# Picking out one of the crystals of three elements by its density

Our goal is a density of 2.41 g/cm³, within 0.10 g/cm³, among 14 crystals of three elements. We compute the density of one candidate after another with PBE+D3(BJ) in VASP.

We already know the mean atomic mass of every candidate, as the table shows.

| candidate | structure | mean atomic mass (u) |
|---|---|---|
| CsPbBr3 | cubic perovskite | 116.0 |
| SnAs2Se2 | P-3m1 | 85.3 |
| BPO4 | I-4 | 17.6 |
| CaMn2P2 | P-3m1 | 42.4 |
| KMgF3 | cubic perovskite | 24.1 |
| ZnSiP2 | I-42d | 38.9 |
| YAlRh | Pnma | 72.9 |
| Ti2AlN | P6_3/mmc | 34.2 |
| RbSr2Si4 | P4/mmm | 53.3 |
| Zr4HSe8 | P-3m1 | 76.7 |
| BaSnF4 | P4/nmm | 55.3 |
| Sr2Sb2O | P-3m1 | 87.0 |
| MgH2O2 | P-3m1 | 11.7 |
| Cs2SnI6 | Fm-3m | 127.3 |

Among crystals of three elements, a higher mean atomic mass mostly goes with a higher density, according to earlier results. This guides our next pick.

First we calculate SnAs2Se2, which gives a density of 4.97 g/cm³. Since the value lies above the target, we move to a lower mean atomic mass and take MgH2O2, at 11.7 u. It yields 2.46 g/cm³. With this crystal the search is complete after two runs, since it is the one we are looking for.